Here we look for a crystal with a Debye temperature of 201.05 K, within 10.00 K, among 10 crystals of space group Cm. One candidate at a time is calculated with PBEsol using the unnamed plane-wave code.

Since the mean nearest-neighbour distance of each candidate was calculated earlier, we can list it right away:

| candidate | mean nearest-neighbour distance (Å) |
|---|---|
| NbVMn2O7 | 1.832 |
| Al2B4Sb2AsP3 | 2.117 |
| KLi3Tl2I3Br3 | 2.972 |
| ZnHg3Te2S2 | 2.528 |
| Sc3GaP4 | 2.455 |
| Zr4Si3Ge5 | 2.627 |
| B4SbAsP2 | 1.998 |
| ZnCd3HgTe5 | 2.738 |
| Mg2Zn3CdO6 | 1.979 |
| Na2LiSc3N3Cl3 | 2.326 |

Here a trend helps: among crystals of space group Cm, a larger mean nearest-neighbour distance mostly goes with a lower Debye temperature, according to earlier results. This guides which candidate to try next. To start, we calculate Mg2Zn3CdO6 and obtain 389.12 K. Because the result is too high, we choose Na2LiSc3N3Cl3, whose mean nearest-neighbour distance of 2.326 Å is larger. Its result is 485.47 K. Here Na2LiSc3N3Cl3 breaks the rule of thumb, since its result lies further from the target. This shows that mean nearest-neighbour distance is not everything, so we keep searching. Because the result is too high, we choose KLi3Tl2I3Br3, whose mean nearest-neighbour distance of 2.972 Å is larger. Its result is 141.75 K. Next, we draw a straight line through the last two results. It meets the target near a mean nearest-neighbour distance of 2.861 Å, so we take ZnCd3HgTe5, the closest remaining candidate at 2.738 Å, and get 164.66 K. From the last two results, a linear estimate points to a mean nearest-neighbour distance of roughly 2.366 Å. We try Sc3GaP4, whose mean nearest-neighbour distance of 2.455 Å is nearest, and obtain 194.62 K. This is the crystal we were looking for, so the search is finished.